## Crystals of space group P3m1: screening by maximum zone-centre phonon frequency without LO shift

Goal: which of 10 crystals of space group P3m1 has a maximum zone-centre phonon frequency without LO shift of 712.22 cm⁻¹, within 20.00 cm⁻¹? Maximum zone-centre phonon frequency without LO shift calculated one candidate at a time, with PBE in SIESTA. Each candidate already has a calculated bulk modulus. The values are below.

```
candidate	bulk modulus (GPa)
YGaO3	80
ScInN2	125
MgZnO2	121
Al2PN	106
MgHgNF	67
CdAg2Sn	64
MgGeN2	120
In3CoCu	86
Si3C	107
La2MgAu2Sn	55
```

We pick using a trend seen before in crystals of space group P3m1. Those with a higher bulk modulus mostly have a higher maximum zone-centre phonon frequency without LO shift. The trend is not assumed beyond crystals of space group P3m1.

Run 1 is La2MgAu2Sn. Its maximum zone-centre phonon frequency without LO shift comes out at 233.95 cm⁻¹. Under target, so higher bulk modulus next. Candidate Si3C, bulk modulus 107 GPa. Result: 705.04 cm⁻¹. That matches the target of 712.22 cm⁻¹. This is the crystal we looked for.